### Identifying a crystal with a specified effective hole mass among crystals that contain aluminium

We sought the crystal among 15 crystals that contain aluminium whose effective hole mass is 0.7 mₑ, within 0.1 mₑ. The effective hole mass was calculated for one candidate at a time with PBE in SIESTA. The crystal structures had been relaxed beforehand with a different method, PBEsol. The band gap of each candidate is known from earlier calculations and is listed below.

| candidate | band gap (eV) |
|---|---|
| YAl4BN6 (P3m1) | 2.1 |
| AlGa4As4P (Cm) | 1.2 |
| LaAl2SbO6 (R32) | 1.8 |
| YAl4Ga3N8 (Pm) | 2.4 |
| TaNbAl2O8 (Cm) | 3.6 |
| AlGa2P3 (P3m1) | 1.6 |
| AlGa3In2N6 (P31m) | 1.4 |
| AlIn4As3P2 (C2) | 0.6 |
| AlBO3 (R-3c) | 5.9 |
| Y2Sc6AlGaN10 (P1) | 0.3 |
| Sc2AlGaN4 (P2/m) | 0.9 |
| AlGa2As2P (Cm) | 1.5 |
| ScAlInN3 (P3m1) | 1.7 |
| Zn2Al3InO8 (R-3m) | 2.9 |
| Sc9AlIn2N12 (C2/m) | 0.6 |

Earlier results for crystals that contain aluminium show that those with a larger band gap mostly have a larger effective hole mass. This trend guides the choice of candidates.

For the first candidate, YAl4Ga3N8, the effective hole mass came out as 2.6 mₑ. The last result exceeded the target. We therefore moved to a smaller band gap and calculated Y2Sc6AlGaN10 (0.3 eV), obtaining 0.5 mₑ. With the result below the target, we turned to AlIn4As3P2, whose band gap of 0.6 eV is larger. It yielded 0.1 mₑ. The value for AlIn4As3P2 moved away from the target, which the rule of thumb did not predict. Other factors besides the band gap are involved. Since the value was below the target, we chose a crystal with a larger band gap. The choice was AlGa2P3, at 1.6 eV, which gave 0.3 mₑ. The last result fell short of the target. We therefore moved to a larger band gap and calculated YAl4BN6 (2.1 eV), obtaining 0.7 mₑ. It is therefore the crystal that was looked for. The search required five runs.